The aim here is to find the strain along [11-20] under uniaxial stress at which Re4As6S3 (R3m) has a transverse strain of -0.24 %, give or take 0.06 %. Each run uses MACE-MPA-0 in MACE 0.3.16. Runs can be done only at -2, -1, +1 and +2 %, and at no other settings.

The first run, at -1 %, gives 0.29 %. +2 % comes next, because the value is too high and a crystal that is stretched in one direction usually shrinks across it. This run gives -0.54 %. By a linear estimate from the last two points, the target sits at about +0.9 %. The run at +1 %, the closest available, gives -0.28 %. That is within tolerance of the target, so the search stops here after three runs.

For reference, the runs described so far are collected below in the order in which they were made.

```
strain (%)  transverse strain (%)
-1                           0.29
2                           -0.54
1                           -0.28
```